The target is an effective hole mass of 0.082 mₑ, within 0.020 mₑ. The candidates are 9 crystals of three elements. Each run uses r2SCAN in VASP on one candidate. Earlier calculations give the band gap for every candidate. They are listed below.

```json
[
  {"candidate": "Zn3BeTe4 (R3m)", "band gap (eV)": 2.1},
  {"candidate": "SrSbH (R3m)", "band gap (eV)": 0.6},
  {"candidate": "AlIn5As6 (Cm)", "band gap (eV)": 0.4},
  {"candidate": "YNbO4 (P2/c)", "band gap (eV)": 3.9},
  {"candidate": "AlInAs2 (R3m)", "band gap (eV)": 1.1},
  {"candidate": "MgZn4O5 (I-4m2)", "band gap (eV)": 1.5},
  {"candidate": "ZrTiS4 (Pmmn)", "band gap (eV)": 0.8},
  {"candidate": "ThNiSn (half-Heusler)", "band gap (eV)": 0.4},
  {"candidate": "NbRhGe (half-Heusler)", "band gap (eV)": 0.9}
]
```

The choice of candidates is guided by earlier results. For crystals of three elements, those with a larger band gap mostly have a larger effective hole mass.

Candidate 1 is ZrTiS4, with an effective hole mass of 0.402 mₑ.

The value is above the target. The next candidate should have a smaller band gap. AlIn5As6 has 0.4 eV, and it gives 0.076 mₑ.

AlIn5As6 gives 0.076 mₑ, close enough to 0.082 mₑ. No further candidate is needed.